The aim here is to find the share of Si replaced by Ni that gives Co3PtSi4 (R3) a lattice parameter c of 8.12 Å within 0.02 Å. All calculations were done with PBEsol in the unnamed code. Only 0, 6.25, 12.5 and 25 % can be used as settings.

The first run, at 0 %, gives 7.88 Å.

The value from the first run, taken at an end of the range, was too low. The settings left to try all lie on the same side of it. Of these, 12.5 % is next, with a result of 8.05 Å.

The last step went in the right direction but not far enough, so I continued to 25 %. It gives 8.16 Å.

Since the target of 8.12 Å lies between the results of the adjacent settings 12.5 % and 25 %, and neither is within the tolerance, the search stops here without a match. I take 25 % as the closest setting (8.16 Å). A linear estimate puts the target at about 20.5 %.